## Dependence of the mean nearest-neighbour distance of FePd2Pt (Pmmm) on strain along [010] under uniaxial stress

The aim is to find the strain along [010] under uniaxial stress at which FePd2Pt (Pmmm) has a mean nearest-neighbour distance of 2.6627 Å within 0.0005 Å, using PBEsol calculations in VASP. Runs are available only at -1.6, -0.8, 0, +0.8 and +1.6 %.

A first calculation at -1.6 % yields 2.6675 Å.
A run at one limit of the range gave a value that is too high. The search can only move inward from there. Next comes 0 %, with a result of 2.6642 Å.
From the last two runs, a straight line places the target at roughly +0.73 %, so the nearest available setting, +0.8 %, is run next and gives 2.6628 Å.
The search is complete after three runs, since this value is within the tolerance.